# Searching crystals of four elements for a target shear modulus

Question: which of 12 crystals of four elements has a shear modulus of 28.93 GPa, within 1.00 GPa? The shear modulus is calculated one candidate at a time with r2SCAN+D3(BJ) in GPAW 26.7.0. The table lists the mean nearest-neighbour distance of each candidate, taken from earlier calculations.

```
candidate	mean nearest-neighbour distance (Å)
Al3BAs2P2 (P3m1)	2.2488
Ca2H2BrCl (P4mm)	2.5103
Mg3HgSe2S2 (P3m1)	2.5048
Na2Ag2TeSe (P4mm)	2.8872
AlGaIn2Te4 (P3m1)	2.6890
GaIn3Sb2P2 (Amm2)	2.5586
SiGeBi2Te6 (P31m)	2.6320
AlGaSbP (Pmm2)	2.4583
AlGaInP3 (P3m1)	2.3870
AlGaSbAs (Pmm2)	2.5168
Li6IBrCl4 (Cmmm)	2.5139
Zn4TeSe2S (Pm)	2.4047
```

For crystals of four elements, earlier results link mean nearest-neighbour distance and shear modulus: where the mean nearest-neighbour distance is larger, the shear modulus is mostly lower. This sets the order of the search. The search starts at SiGeBi2Te6, which gives a shear modulus of 12.84 GPa. Too low. Zn4TeSe2S, whose mean nearest-neighbour distance is 2.4047 Å, is smaller in mean nearest-neighbour distance and gives 30.49 GPa. Linear estimate: target near mean nearest-neighbour distance 2.4248 Å. AlGaSbP, at 2.4583 Å, is closest among those left and gives 42.06 GPa. AlGaSbP went the wrong way despite its mean nearest-neighbour distance, so the mean nearest-neighbour distance alone does not decide. Continuing. To bring the value down, GaIn3Sb2P2 is chosen for its larger mean nearest-neighbour distance (2.5586 Å). Result: 28.98 GPa. The result is close enough to 28.93 GPa, and the search ends with this crystal.